### Which biaxial strain in the (0001) plane brings Ge (P6_3/mmc) to the wanted mean nearest-neighbour distance

I searched for the biaxial strain in the (0001) plane at which the mean nearest-neighbour distance of Ge (P6_3/mmc) is 2.4233 Å, give or take 0.0030 Å, using PET-MAD-S 1.6 in UPET. Only -2.4, -1.2, 0, +1.2 and +2.4 % are available as settings for these runs.

The run at 0 % came first, with 2.4625 Å. With the current value too high, and given that stretching a crystal usually moves its atoms apart, the sensible next step was -1.2 %. It produced 2.4423 Å. Drawing a straight line through the last two results puts the target near -2.3 %, so I went to the closest setting, -2.4 %, and got 2.4229 Å. With that, the target of 2.4233 Å is met within the tolerance, and the search is done.